# Pressure required for a given effective electron mass in P (R-3m)

Calculations with HSE06+D3 in VASP locate the pressure that brings the effective electron mass of P (R-3m) to 0.51 mₑ, within 0.02 mₑ. Results are available solely for 0, 2, 4 and 6 GPa.

Run one, at 4 GPa, gives 0.26 mₑ. This is too low, and the direction is not yet known, so a second run is made at 6 GPa, giving 0.21 mₑ. Reversing direction, the next run at 2 GPa yields 0.33 mₑ. A further step, to 0 GPa, yields 0.51 mₑ. This meets the target within the tolerance and concludes the search.

All runs are summarized below in the order in which they were carried out.

| pressure (GPa) | electron mass (mₑ) |
|---|---|
| 4 | 0.26 |
| 6 | 0.21 |
| 2 | 0.33 |
| 0 | 0.51 |